## Screening crystals of space group R3m for a chosen lattice parameter a

Which of 11 crystals of space group R3m has a lattice parameter a of 3.7764 Å, within 0.0200 Å? I calculated the lattice parameter a with PBE+D4 in VASP, one candidate at a time.

The known mean atomic mass of the candidates is as follows.

| candidate | mean atomic mass (u) |
|---|---|
| GaInSe3 | 84 |
| MgCdS2 | 50 |
| GaInS2 | 62 |
| Sb2Te2Se | 116 |
| ZnCdSe2 | 84 |
| GaInTe2 | 110 |
| In2TeSe | 109 |
| GaInSe2 | 86 |
| Al2AsP | 40 |
| GaSe | 74 |
| MgAlInO4 | 33 |

I relied on a trend seen in earlier results for crystals of space group R3m: where the mean atomic mass is higher, the lattice parameter a is mostly larger as well.

For the first candidate, Sb2Te2Se, the lattice parameter a is 4.1868 Å.

The result lies above the target, so the next candidate was GaSe, with a lower mean atomic mass of 74 u. Its result is 3.7632 Å.

This crystal is the one I was looking for.